The aim is to locate the biaxial strain in the (001) plane for which Hf2Ti2VN5 (C2/m) has a density of 9.306 g/cm³, accurate to 0.020 g/cm³, and VASP calculations at the r2SCAN level serve this purpose. In practice this question can only be addressed at -1, 0, +1 and +2 %, since these are the only settings at which runs are possible.

The search begins at 0 %, where the result is 9.244 g/cm³.

The result so far was too low, and since stretching a crystal usually lowers its density, the next run used −1 %, which gave 9.366 g/cm³.

Although the neighbouring settings −1 % and 0 % bracket the target of 9.306 g/cm³, neither result lies within the tolerance, so no setting meets the requirement. Of the two, −1 % comes closest with 9.366 g/cm³, and linear interpolation places the target at about −0.5 %.